### Searching over share of Si replaced by Ti for a target volume per atom in SiO2 (P3_221)

For SiO2 (P3_221), we look for the share of Si replaced by Ti that gives a volume per atom of 12.842 Å³ (within 0.300 Å³). Calculations with PBEsol in Quantum ESPRESSO 7.5 will tell us. The answer must come from the settings we can actually run. Those are 0, 33.3, 66.7 and 100 %, and only those.

Run one, at 33.3 %, gives 14.659 Å³. The value is above the target. With a single point we cannot yet see the direction. We try 66.7 %. The result is 17.542 Å³. Fit a straight line to the last two points. The target falls at roughly 12 %. So we run at 0 %, the nearest setting. We get 12.813 Å³. That meets the tolerance. No further runs are needed.